# Crystals of space group I4_1/amd and their minimum direct gaps: finding the one we needed

The question was which of 10 crystals of space group I4_1/amd had a minimum direct gap of 4.6 eV, within 0.2 eV. We calculated the minimum direct gap one candidate at a time, with SCAN in VASP 6.6.1. Earlier calculations had already given us the mean nearest-neighbour distance of all the candidates. They are listed here.

| candidate | mean nearest-neighbour distance (Å) |
|---|---|
| TlReS4 | 2.3213 |
| HfO2 | 2.0415 |
| SnO2 | 2.0536 |
| ZrO2 | 2.0711 |
| SiO2 | 1.7578 |
| LiInO2 | 2.1666 |
| Si2Ge | 2.3664 |
| LiScO2 | 2.1014 |
| Si2Sn | 2.4583 |
| GeO2 | 1.8759 |

Among crystals of space group I4_1/amd, earlier results showed a larger mean nearest-neighbour distance mostly going with a smaller minimum direct gap, and that guided which candidate we picked. The first candidate was TlReS4, and its minimum direct gap came out as 1.2 eV. To bring the value up, the next pick had a smaller mean nearest-neighbour distance. It was HfO2, whose mean nearest-neighbour distance was 2.0415 Å, and the result was 5.3 eV. We drew a straight line through the last two points, which hit the target at a mean nearest-neighbour distance of about 2.0893 Å. The closest remaining candidate was LiScO2 (2.1014 Å), and it came out at 4.5 eV. So this crystal was the one, and the search ended.